Among 10 crystals that contain lead, I looked for one with an effective electron mass of 0.168 mₑ (within 0.010 mₑ), calculating the candidates one after another with GLLB-SC in GPAW. These calculations start from structures that had already been relaxed with r2SCAN.

The candidates and their minimum direct gaps, as obtained in earlier calculations, are as follows:

| candidate | structure | minimum direct gap (eV) |
|---|---|---|
| Ti4Pb2O9F2 | C2/m | 4.419 |
| SnPbBr2F2 | P4mm | 4.026 |
| PbS | rock salt | 1.153 |
| PbSe | rock salt | 1.006 |
| Cd5PbS6 | Cm | 2.625 |
| CdPbTe2 | P3m1 | 2.071 |
| Pb2SbBr | P3m1 | 0.971 |
| PbTe | rock salt | 1.513 |
| PbZrO3 | Amm2 | 5.033 |
| SnPbCl2F2 | P4mm | 5.068 |

Earlier results for crystals that contain lead show that those with a larger minimum direct gap mostly have a larger effective electron mass, which helps guide the choice of the next candidate.

CdPbTe2 was calculated first and gives an effective electron mass of 0.352 mₑ.

That is too high, so the next candidate should have a minimum direct gap that is smaller: PbTe, with 1.513 eV. It gives 0.162 mₑ.

Since this meets the target value 0.168 mₑ, the search is finished.